The search covers 12 crystals that contain lanthanum and stops at one whose band gap is 2.78 eV, within 0.10 eV. Calculations use LDA in CP2K, one candidate per run. A prior relaxation with PBEsol provided the crystal structures for these calculations. The known mean atomic mass of the candidates is as follows.

| candidate | structure | mean atomic mass (u) |
|---|---|---|
| LaScAl2O6 | I-42m | 33.4 |
| LaYAl2O6 | P4/mmm | 37.8 |
| LaMn2Si2 | I4/mmm | 61.0 |
| LaYAl2O6 | I-42m | 37.8 |
| La2O3 | Ia-3 | 65.2 |
| LaBi3O8 | Cm | 74.5 |
| La2YAlO6 | P4/mmm | 49.0 |
| LaSb3O8 | Cm | 52.7 |
| La2Ga3In9 | Cm | 108.6 |
| LaCu3S3 | R-3 | 60.8 |
| KLaZr2O6 | P4/mmm | 45.6 |
| La2NiSnO6 | P4/mmm | 55.1 |

Among crystals that contain lanthanum, a higher mean atomic mass mostly goes with a smaller band gap, according to earlier results. This guides the choice of candidates.

For La2NiSnO6, the first candidate, the result is 0.00 eV. The result is too low, so the next candidate has a lower mean atomic mass: LaScAl2O6, with 33.4 u. It gives 2.97 eV. The result is too high, so the next candidate has a higher mean atomic mass: LaYAl2O6 (I-42m), with 37.8 u. It gives 3.49 eV. Contrary to the rule of thumb, LaYAl2O6 (I-42m) lies further from the target, which shows that mean atomic mass alone does not decide. The search goes on. Since the value is above the target, a crystal with a higher mean atomic mass is chosen next. This is La2YAlO6, at 49.0 u, and it gives 1.59 eV. The last two results define a straight line that meets the target at a mean atomic mass of about 42.0 u. The nearest remaining candidate, KLaZr2O6 at 45.6 u, yields 2.85 eV. The result is close enough to the target, and the search stops at this crystal.